The target is a band gap of 4.900 eV for Li14P2N6O3 (P-3), within 0.020 eV. I varied the biaxial strain in the (0001) plane and calculated each setting with HSE06@PBE in GPAW. The structures were not relaxed with the method used here. That step was done with r2SCAN. Any run would have to use one of -2.4, -1.2, 0, +1.2 and +2.4 %.

Starting at 0 %, I got 5.189 eV.

That is too high. One run doesn't show which way to go, so I made a second one at +1.2 %. It gives 5.059 eV.

From the last two runs, a linear estimate gives about +2.7 %. The closest available choice is +2.4 %. The result there is 4.913 eV.

This is close enough to 4.900 eV. The search ends after three runs.